To find the biaxial strain in the (0001) plane at which the lattice thermal conductivity at 300 K of Rb2PtC2 (P-3m1) comes to 6.55 W/(m K), give or take 0.10 W/(m K), I did a series of PET-OMat-S runs in UPET. Runs are possible at -1.5, 0, +1.5 and +3 % and at no other settings.

I began with 0 % and got 5.57 W/(m K).

Since the result is too low and I could not yet tell which way to move, I tried -1.5 %: 6.59 W/(m K).

That is close enough to 6.55 W/(m K), so I ended the search here.